Finding the pressure at which K2BrCl (P4/mmm) reaches a target minimum direct gap

To find out at which pressure the minimum direct gap of K2BrCl (P4/mmm) equals 5.07 eV to within 0.03 eV, a series of PBE calculations was run in Quantum ESPRESSO. Only the settings 0, 1.5, 3 and 4.5 GPa were available for the runs.

The search begins at 0 GPa, where the result is 4.62 eV. A value below the target was obtained in the first run, which used a setting at one end of the range. The search is therefore continued on the one remaining side, with 1.5 GPa. The result is 4.86 eV. Drawing a straight line through the last two results, the target would be reached at about 2.8 GPa. The closest setting available is 3 GPa, and it gives 5.05 eV. Since this result lies within the tolerance, the search was complete after three runs.